### Selecting a crystal from crystals of four elements by its band gap

The aim of this numerical experiment is to find, among 11 crystals of four elements, one whose band gap is 0.7 eV within 0.1 eV. The band gap is calculated with PW91 in SIESTA, one candidate at a time. The crystal structures were taken from an earlier relaxation with PBEsol.

The following table lists the mean atomic mass of each candidate, which is already known.

| candidate | mean atomic mass (u) |
|---|---|
| Pb5TeSeS3 (R3m) | 134 |
| Al3NiPtRh (P4mm) | 73 |
| BaSrTi2O6 (Amm2) | 42 |
| Mn4CdP4S (I4/mmm) | 49 |
| ZnSnSbAs (R3m) | 95 |
| Zr2HfSiO8 (P-4m2) | 43 |
| Cs2LiGaCl6 (P4/mmm) | 56 |
| KScTi2O6 (Amm2) | 28 |
| MgZnGe2O6 (R3) | 33 |
| Li2NbSbO6 (R-3) | 32 |
| Zn2CdTeS2 (P3m1) | 72 |

For crystals of four elements, earlier results indicate that a higher mean atomic mass mostly comes with a smaller band gap, so the next candidate is picked accordingly. As the first candidate we take Pb5TeSeS3. Its band gap comes out at 0.4 eV. Because the last result is too low, we move to ZnSnSbAs, whose mean atomic mass of 95 u is lower. The calculation yields 0.0 eV. The calculation for ZnSnSbAs does not follow the rule of thumb and leaves the value further from the target. The mean atomic mass is therefore not the sole factor, and the search continues. Since the result lies below the target, we turn to a crystal with a lower mean atomic mass, namely Al3NiPtRh at 73 u. It gives 0.0 eV. To raise the value toward the target, a crystal with a lower mean atomic mass is chosen next: Cs2LiGaCl6, at 56 u, which gives 0.7 eV. The crystal therefore matches the target within the tolerance and is the one the search was looking for.